The aim is to find the biaxial strain in the (100) plane that gives Pd2SiGe (Pmn2_1) a strain normal to the plane of 1.821 %, to within 0.300 %. Runs with PET-OMat-S in UPET settle the question. Runs are available only at the following settings: -2, -1, +1 and +2 %.

At −2 %, the starting point, the result is 3.527 %. So far the result is too high. It is known that a crystal that is stretched in a plane usually gets thinner across it, which points the search toward +1 %. That run gives −1.530 %. From a straight line through the two latest results, the target should be reached at roughly −1.0 %. At −1 %, the nearest setting available, the result is 1.800 %. That is within the tolerance of the target, so the search ends after three runs in total.

Each run described above appears in the table below, in the order in which it was carried out.

```
strain (%)  normal strain (%)
−2                      3.527
1                      −1.530
−1                      1.800
```